I used PBE0@PBE in GPAW to find which of 8 films that contain sulfur reaches an electron affinity of 4.7 eV. The tolerance was 0.1 eV, and each run covered one candidate. The crystal structures had been relaxed beforehand with r2SCAN, a different method from the one used here.

Earlier calculations give the band gap of each candidate. Here they are:

| candidate | crystal structure | film | band gap (eV) |
|---|---|---|---|
| PbSbS2Br(100) | C2/m | 6.8 Å | 1.87 |
| GeSnSeS(11-20) | R3m | 8.0 Å | 2.07 |
| KSbS2(001) | C2/c | 5.8 Å | 2.90 |
| HfSnS4(110) | Imma | 7.7 Å | 2.50 |
| MgCdSeS(11-20) | P3m1 | 10.4 Å | 3.54 |
| Zn2BeSeS2(010) | Imm2 | 11.1 Å | 4.42 |
| La2SO2(10-11) | P-3m1 | 9.3 Å | 5.00 |
| KBiS2(11-20) | R-3m | 8.2 Å | 3.42 |

Earlier results tell us something about films that contain sulfur. When the band gap is larger, the electron affinity is mostly smaller. I relied on that.

The first candidate is MgCdSeS(11-20). Its electron affinity comes out as 3.3 eV. The result is below the target. I moved to a crystal with a smaller band gap, HfSnS4(110) with 2.50 eV. It comes out at 4.7 eV. That matches the target of 4.7 eV. The search ends with this crystal, after two runs.